At which pressure does the band gap of AlIn4P5 (Imm2) reach 1.26 eV, within 0.02 eV? Calculations with PBEsol in CP2K answer this. The choice is limited to 0, 2, 4, 6 and 8 GPa, since these are the only settings at which runs can be made.

The first run, at 0 GPa, gives 0.86 eV.

The first run used a setting at one end of the available range, and its result was too low. Only settings on one side of it remain, so the next run uses 2 GPa, which gives 1.01 eV.

Following a straight line through the last two runs, the target lies near 5.3 GPa. The next run uses 6 GPa, the nearest setting, and gives 1.26 eV.

This meets the target of 1.26 eV within the tolerance, and no further runs are needed.